For GaInP2 (P3m1), we search for the biaxial strain in the (0001) plane that brings the density to 4.552 g/cm³. A result within 0.010 g/cm³ counts as a match. The method is PBEsol, and the program is ABINIT 10.8.3. The runs are limited to -1.5, -0.75, 0, +0.75 and +1.5 %.

We begin with a run at 0 %. It gives 4.503 g/cm³.

It is known that stretching a crystal usually lowers its density. The current value is too low, so the next setting was -0.75 %. This run gave 4.555 g/cm³. That is close enough to the target of 4.552 g/cm³. The search stops here.